This entry records a search for the strain along [100] under uniaxial stress that brings the density of Ga2O3 (C2/m) to 5.641 g/cm³, with a tolerance of 0.004 g/cm³. Each run uses MACE-MPA-0 in MACE. Results can only be obtained for 0, +1.2, +2.4 and +3.6 %.

Starting at 0 %, the result is 5.696 g/cm³.

At this stage the result is too high. It is known that stretching a crystal usually lowers its density, so the search moved to +2.4 %, which gave 5.642 g/cm³.

The result is within the tolerance, and no further runs are needed.